The band gap of HgS (Pnma) is to be brought to 2.47 eV (tolerance 0.03 eV) by varying the share of S replaced by Se. Each run uses HSE06+D3(BJ) in VASP. Structures: relaxed with r2SCAN+D3(BJ) before these calculations. Available settings for the runs: 0, 25, 50, 75 and 100 %. No other values can be run.

Initial setting 50 %. Result: 2.06 eV. With the value too low and only one run so far, the next run is at 100 %. It gives 1.79 eV. That step went the wrong way. At 25 % the result is 2.15 eV. Same direction, further: run at 0 %, giving 2.47 eV. That meets the target 2.47 eV within tolerance. Search stopped after four runs.